# Matching a wanted Young's modulus across crystals that contain hafnium

The search covers 12 crystals that contain hafnium and looks for a Young's modulus of 57.21 GPa, allowing 10.00 GPa. Candidates are calculated singly with PBE, using VASP. The following table gives the volume per atom of the candidates, taken from calculations made earlier.

| candidate | volume per atom (Å³) |
|---|---|
| Hf2TiRuN4 (Pmmm) | 10.844 |
| Hf2SiSnO8 (P2) | 11.137 |
| Hf3BC2 (I4/mmm) | 13.011 |
| HfTi2C3 (I4/mmm) | 11.066 |
| HfVN2 (P4/mmm) | 10.539 |
| Hf2CO (R-3m) | 12.300 |
| K2Li2HfTiN4 (I-42m) | 16.516 |
| Hf2SiGeO8 (Immm) | 10.795 |
| HfS (wurtzite) | 20.758 |
| Hf3NbN4 (Pm-3m) | 11.444 |
| HfSiN2 (P4/mmm) | 11.207 |
| Hf2NiRu (P4/mmm) | 16.580 |

For crystals that contain hafnium, a larger volume per atom has mostly been found together with a lower Young's modulus in earlier results. The search uses this to decide which candidate to calculate next.

The search starts with Hf3NbN4, and the calculation gives 381.98 GPa.

This is too high, so the next candidate should have a larger volume per atom. The choice is HfS, whose volume per atom is 20.758 Å³, and it gives 60.27 GPa.

Since the result lies within the tolerance around the target of 57.21 GPa, this crystal is the one sought, and the search is complete.